My goal was a mean nearest-neighbour distance of 2.7093 Å for Y2Mg3As4 (P-43m), within 0.0010 Å, by adjusting the biaxial strain in the (001) plane. I did the calculations in SIESTA at the LDA level. Of all the settings, only -0.75, 0, +0.75 and +1.5 % are open to me for runs.

I began with 0 %, which gave 2.7053 Å.

The last result was too low, and since stretching a crystal usually moves its atoms apart, +0.75 % was the sensible next setting. That run gave 2.7117 Å. I could not find a setting within the tolerance. The target, 2.7093 Å, lies between what I got for 0 % and for +0.75 %, which are next to each other in the list. +0.75 % is closer, with 2.7117 Å, and linear interpolation suggests the target would be reached near +0.47 %.